The density of LaC2 (I4/mmm) was to be brought to 5.46 g/cm³, within 0.03 g/cm³, by choosing the pressure. Each run used PBEsol in the unnamed plane-wave code. Runs were possible only at 0, 4, 8 and 12 GPa.

The first run, at 4 GPa, gave 5.68 g/cm³. It is known that pressure raises the density. Because the current value was too high, 0 GPa was chosen next. It gave 5.47 g/cm³. As this lay within the tolerance, the search stopped here, having used two runs.